This memo reports a search for the pressure at which Mg5ZnO6 (Cmmm) has a lattice parameter b of 12.7027 Å, to within 0.0090 Å. All runs use optB88-vdW in CP2K 2026.2. Runs are available only at 0, 2.5, 5 and 7.5 GPa.

First, at 0 GPa: 12.8265 Å. The value so far is too high. Since pressure usually shortens the lattice parameters, the next run moves to 2.5 GPa, which gives 12.7600 Å. The next setting comes from a straight line through the last two runs, which hits the target at roughly 4.7 GPa. Nearest available is 5 GPa, with 12.6985 Å. That meets the target: at 5 GPa, the result is 12.6985 Å, after three runs in total.